**Finding the biaxial strain in the (001) plane that gives PbTiO3 (P4mm) a target minimum direct gap**

The aim is to find the biaxial strain in the (001) plane at which PbTiO3 (P4mm) has a minimum direct gap of 2.33 eV (tolerance 0.08 eV). Calculations were run with TPSS in VASP 6.6.1. The available settings are limited to -3.6, -2.4, -1.2 and 0 %.

Starting at 0 %, the value obtained is 1.89 eV. An undershoot at the very first run, which used the outermost setting, leaves a single direction open. Moving one step in that direction, to -1.2 %, gives 2.12 eV.

A straight line through the last two runs reaches the target at about -2.3 %. The nearest available setting is -2.4 %, which gives 2.52 eV. Neither -2.4 % nor -1.2 % gives a result within the tolerance, although 2.33 eV lies between them. Of the two, -2.4 % is nearer, with 2.52 eV. A linear estimate between the two results puts the target at about -1.8 %.